Matching a required lattice parameter a of KMgSb (P4/nmm) through the share of Sb replaced by P

The question was at which share of Sb replaced by P KMgSb (P4/nmm) would have a lattice parameter a of 4.58 Å, to within 0.02 Å. Calculations with PBEsol in VASP 6.6.1 were used to answer it. For this question, the available settings were 0, 25, 50, 75 and 100 %, and each run used one of these values.

I started at 100 %, which gave 4.42 Å. Since the first run had been at the end of the available settings and its value was too low, the remaining candidates all lay on one side. Running 50 % next gave 4.62 Å. The target lay between the results at 50 % and 100 %, so the next run was at 75 %, between the two. It gave 4.52 Å. The results for 50 % and 75 %, two neighbouring settings, bracketed 4.58 Å, but neither was close enough. The search therefore ended without a match. 50 % was the closest, giving 4.62 Å, and a straight line between the two points crossed the target near 60 %.